At what pressure does the mean nearest-neighbour distance of ScAlGaInO6 (Cm) equal 1.8902 Å to within 0.0010 Å? This is determined by PBE calculations in Quantum ESPRESSO 7.5. Only the settings 0, 2.5, 5 and 7.5 GPa can be computed.

The first run, at 0 GPa, gives 1.9117 Å. It is known that pressure usually brings the atoms closer together. With the present value too high, the next run uses 5 GPa and gives 1.8963 Å. A straight line through the two most recent runs puts the target at roughly 7.0 GPa. The next run uses 7.5 GPa, the closest possible setting, and yields 1.8896 Å. The tolerance is met, and no further runs are needed. The search took three runs.